Determination of the pressure that gives ZnCu (CsCl type) a specified product of resistivity and mean free path

At which pressure does the product of resistivity and mean free path of ZnCu (CsCl type) come to 7.04 ×10⁻¹⁶ Ω m², within 0.01 ×10⁻¹⁶ Ω m²? Calculations with PBE, performed in VASP 6.6.1, are used to answer this. Only the following settings can be evaluated: 0, 2.5, 5, 7.5 and 10 GPa.

The first run, at 2.5 GPa, gives 7.16 ×10⁻¹⁶ Ω m². Since the result exceeds the target and the direction is not yet known, a further run is made at 7.5 GPa, giving 7.04 ×10⁻¹⁶ Ω m². The result is close enough to the target, and the search stops after two runs.